Goal: a lattice parameter a of 5.30 Å ± 0.01 Å for Na5LiS6 (Amm2), by varying the pressure. Calculations: PBE, VASP 6.6.1. Runs can be made at 0, 0.5, 1 and 2 GPa only.

Start at 0 GPa, which gives 5.36 Å. So far the value is too high, and pressure usually shortens the lattice parameters. This points to 1 GPa, giving 5.30 Å. The target of 5.30 Å is met within the tolerance, and the search stops here.